Among 11 crystals of space group Pmm2, a crystal with a maximum zone-centre phonon frequency without LO shift of 586.30 cm⁻¹, within 20.00 cm⁻¹, was sought. The maximum zone-centre phonon frequency without LO shift was calculated for one candidate at a time with PBE in SIESTA 5.4.2.

Values of the volume per atom from earlier calculations are collected below for all candidates.

```
candidate    volume per atom (Å³)
CuPdSnBi                     21.8
InBAsP                       19.8
ZnPbSeS                      29.8
Hf3Zn                        20.5
TaNbCN                       11.3
Al2In2Sb3As                  31.7
In3Cu2Au2Sn                  20.3
Cu3SbP                       17.5
AlGaSbAs                     27.2
HgPbTeSe                     38.2
SrCdPCl                      26.5
```

For crystals of space group Pmm2, earlier results indicate that the maximum zone-centre phonon frequency without LO shift tends to be lower when the volume per atom is larger. This was used to select the next candidate. The search starts with HgPbTeSe, which gives 142.17 cm⁻¹. The result is too low. The next candidate, InBAsP, has a smaller volume per atom (19.8 Å³) and gives 594.93 cm⁻¹. This crystal meets the criterion, and the search stops here.